## Locating the thickness of a film with (10-10) faces at which GaInCu2O4 (P-3m1) reaches a target mean nearest-neighbour distance

The question here is at which thickness of a film with (10-10) faces the mean nearest-neighbour distance of GaInCu2O4 (P-3m1) reaches 1.8854 Å, within 0.0006 Å. We answer it with PBEsol calculations in Quantum ESPRESSO 7.5. Keep in mind that calculations can be run only at 5.4, 8.2, 10.9 and 13.6 Å, so the answer has to be one of these settings.

At 13.6 Å, the first calculation gives 1.8894 Å.

Because the first run already sat at the end of the range and came out too high, every remaining setting lies on one side of it. We therefore continued with 10.9 Å and obtained 1.8873 Å.

The last step went the right way but not far enough, so we go on to 8.2 Å. It gives 1.8857 Å.

With this result inside the tolerance, the search is complete. It took three runs in total.

All runs from this section are summarised below, listed in the order in which they were done.

```
thickness (Å)  mean nearest-neighbour distance (Å)
13.6                                        1.8894
10.9                                        1.8873
8.2                                         1.8857
```